Which of 11 films with (110) faces has a surface energy of 0.493 J/m², within 0.100 J/m²? Candidates were calculated one at a time with PET-OMat-S in UPET.

The table below lists the mean nearest-neighbour distance of each candidate, taken from earlier calculations.

| candidate | crystal structure | film | mean nearest-neighbour distance (Å) |
|---|---|---|---|
| LaMgSi(110) | I4_1md | 6.1 Å | 2.7546 |
| SiN2(110) | Pa-3 | 7.9 Å | 1.6005 |
| HfC(110) | rock salt | 6.6 Å | 2.1652 |
| HfPtSe2S2(110) | Imm2 | 15.8 Å | 2.4667 |
| TaNO(110) | P2_1/c | 10.5 Å | 1.9950 |
| Al3NiRu(110) | I4mm | 8.6 Å | 2.4896 |
| MnFe3(110) | P4/mmm | 7.8 Å | 2.4258 |
| TiCrN2(110) | P4/mmm | 4.2 Å | 2.0204 |
| MgTe2(110) | Pa-3 | 7.4 Å | 2.8125 |
| Cs2PdPt2Se4(110) | Fmmm | 11.4 Å | 2.7061 |
| Al2CoAg(110) | P4/mmm | 4.0 Å | 2.5148 |

For films with (110) faces, a larger mean nearest-neighbour distance had mostly gone with a lower surface energy in earlier results, and this was used to decide which candidate to try.

For Al2CoAg(110), the first candidate, the surface energy came out as 1.397 J/m².

This was too high, so a crystal with a larger mean nearest-neighbour distance came next: MgTe2(110), whose mean nearest-neighbour distance was 2.8125 Å. It gave 0.402 J/m².

This was the crystal that was sought, and the search stopped after two runs.